This section looks for a crystal among 12 crystals of space group Pbca whose lattice parameter a is 6.4394 Å, within 0.0800 Å. Candidates are calculated one after another with PET-MAD-S 1.6 in UPET. Below, each candidate is shown with its mean atomic mass, which is available in advance.

```
candidate  mean atomic mass (u)
CdAs                         94
WO3                          58
SiO2                         20
SnO2                         50
GeO2                         35
HfO2                         70
PdSe2                        88
CdP                          72
ZnBi                        137
AuSn2                       145
ZnAs                         70
In2O3                        56
```

The choice of candidates follows a pattern seen in earlier results for crystals of space group Pbca: a higher mean atomic mass mostly comes with a larger lattice parameter a.

A first calculation for CdAs yields a lattice parameter a of 6.0388 Å. Too low. The search turns to ZnBi, whose mean atomic mass of 137 u is higher, and finds 6.4169 Å. With this result, the search has found its crystal.